**A target maximum zone-centre phonon frequency without LO shift among crystals of space group P-4m2 that contain selenium**

Which of these 9 crystals of space group P-4m2 that contain selenium reaches a maximum zone-centre phonon frequency without LO shift of 183.12 cm⁻¹, within 10.00 cm⁻¹? We find out by running PBEsol in Quantum ESPRESSO 7.5 on one candidate after another.

Earlier calculations give us the bulk modulus of every candidate, listed below.

```
candidate   bulk modulus (GPa)
ZnCd2HgSe4                  55
Hg2SeS                      56
Be4Te3Se                    65
Zn2SeS                      72
Mn2SeO                      79
Zn3HgSe4                    61
ZnHgSe2                     58
ZnCdSe2                     58
HgCdSe2                     52
```

For crystals of space group P-4m2 that contain selenium, earlier results suggest a simple rule: a higher bulk modulus mostly means a higher maximum zone-centre phonon frequency without LO shift. We follow it here.

Our first calculation, for Zn3HgSe4, gives 225.97 cm⁻¹. The value is too high. Going to a lower bulk modulus, the next candidate is ZnHgSe2 at 58 GPa, giving 207.62 cm⁻¹. Drawing a straight line through the two latest results, we expect the target near a bulk modulus of 54 GPa. We take ZnCd2HgSe4 (55 GPa) and get 202.80 cm⁻¹. That is too high, so next we take a crystal with a lower bulk modulus: HgCdSe2, whose bulk modulus is 52 GPa. It gives 180.14 cm⁻¹. This is the crystal we were looking for, found after four runs.